The aim here is to find the biaxial strain in the (0001) plane at which TaN (WC type) has a volume per atom of 10.467 Å³, to within 0.030 Å³. The runs were done with PBEsol in GPAW 26.7.0. Calculations are available only at the following settings: -3, -2, -1 and 0 %.

Starting from 0 %, the first result is 10.653 Å³. The value so far is too high. Since stretching a crystal usually gives it more volume, the next setting to try is -2 %, which gives 10.312 Å³. A straight line through the last two runs reaches the target at about -1.1 %. The nearest available setting is -1 %, which gives 10.481 Å³. That is close enough to the target of 10.467 Å³, and the search ends.